We search 13 films with (100) faces for an ionisation energy of 5.10 eV, within 0.20 eV, running HSE06 in VASP on a single candidate at each step. The crystal structures come from a prior relaxation with PBE. From earlier calculations, the band gap of every candidate is already known:

```
candidate        crystal structure                    film  band gap (eV)
Sc2GeTe3Se(100)               Imm2                  14.5 Å            1.2
SnPbSe2(100)                P4/nmm                   6.5 Å            0.9
TaNbO5(100)                 Pmn2_1                   9.6 Å            3.5
SiGeO4(100)                   P2_1                  13.2 Å            2.7
Al4GaP5(100)                 I-4m2                   7.8 Å            2.2
SrBiBrO2(100)                 Cmcm                   5.9 Å            3.6
CdSO4(100)                  Pmn2_1                   6.6 Å            4.7
Si3Se2O4(100)                    –  8 Å, Se at the surface            4.6
MgHg2Te2Se(100)              I-4m2                   4.6 Å            2.0
BaHCl(100)                  P4/nmm                   4.4 Å            5.1
Zr2Ti2SeO7(100)                  –  8 Å, Se at the surface            3.8
GeO2(100)                   rutile                  11.2 Å            3.5
K2PdAs2(100)                  Cmcm                  13.2 Å            1.1
```

The search draws on earlier results for films with (100) faces, which show that a larger band gap mostly comes with a higher ionisation energy.

1. A calculation on CdSO4(100) opens the search and returns 8.88 eV.
2. This is too high, so the next candidate has a smaller band gap: MgHg2Te2Se(100), at 2.0 eV. It gives 5.91 eV.
3. A linear estimate from the last two results points to a band gap near 1.3 eV. The closest remaining candidate is Sc2GeTe3Se(100), at 1.2 eV, and it yields 5.04 eV.

With this result, the crystal matches the target, and the search finishes.